**Candidates among crystals that contain gallium for a required volume per atom**

For 10 crystals that contain gallium, the volume per atom is computed one by one with r2SCAN using the unnamed code, until a value of 23.436 Å³ within 0.500 Å³ is found. For each candidate, the mean atomic mass is available in advance, as shown below.

| candidate | structure | mean atomic mass (u) |
|---|---|---|
| Sr4AlGa3Si4H4 | P3m1 | 44 |
| YGa2N3 | Cmcm | 45 |
| AlGa3AsP3 | Cm | 50 |
| Ti4Al3Ga | Pmmm | 43 |
| Ga3In2As3N2 | C2 | 69 |
| Ga4SbAs2P | Pmm2 | 73 |
| Al2Ga2AsP3 | Fmm2 | 45 |
| Sc3Al3GaB5N12 | P31m | 21 |
| Ga4SbAs3 | Cm | 78 |
| Ti2GaC | P6_3/mmc | 44 |

The choice is guided by earlier results for crystals that contain gallium, in which the volume per atom is mostly larger where the mean atomic mass is higher.

1. The first crystal calculated is AlGa3AsP3, with a volume per atom of 20.915 Å³.
2. Since the result is too low, a higher mean atomic mass is required. The candidate Ga3In2As3N2 (69 u) gives 19.276 Å³.
3. The result for Ga3In2As3N2 moved away from the target, contrary to the rule of thumb, so the mean atomic mass is evidently not the only factor. The search is continued. As the value lies below the target, Ga4SbAs3 is selected, having a higher mean atomic mass of 78 u. It gives 24.213 Å³.
4. A straight line through the last two results puts the target at a mean atomic mass of about 77 u. Of the remaining candidates, Ga4SbAs2P comes nearest (73 u) and gives 23.479 Å³.

The crystal looked for is thus identified, its result matching the target of 23.436 Å³.